In this exercise, the Young's modulus of 10 crystals that contain copper is calculated one candidate at a time, using EAM in LAMMPS, until one comes within 3 GPa of 153 GPa.

From previous calculations we already know the mean nearest-neighbour distance of each candidate. These values are collected in the following table.

| candidate | structure | mean nearest-neighbour distance (Å) |
|---|---|---|
| Co6Ni5Cu | P3m1 | 2.50 |
| NiCu7Ag2Pt2 | Pmmm | 2.58 |
| NiCu2Pt | Pmm2 | 2.51 |
| NiCu2Au | P2/m | 2.60 |
| Co5Cu3 | P-6m2 | 2.51 |
| CoCu5 | P-3m1 | 2.54 |
| Fe2Ni4CuPt | P2/m | 2.51 |
| Co3Cu | C2/m | 2.51 |
| ZrCu6Mo | Pmm2 | 2.55 |
| NiCuAgPd | Cm | 2.66 |

To guide the choice, we rely on earlier results for crystals that contain copper: where the mean nearest-neighbour distance is larger, the Young's modulus is mostly lower.

For Co6Ni5Cu, the first candidate, the calculated Young's modulus is 183 GPa. Since the value is too high, we try CoCu5, whose mean nearest-neighbour distance is larger at 2.54 Å. The result is 138 GPa. Since the value is too low, we try Co5Cu3, whose mean nearest-neighbour distance is smaller at 2.51 Å. The result is 154 GPa. Co5Cu3 meets the target with 154 GPa, after three runs.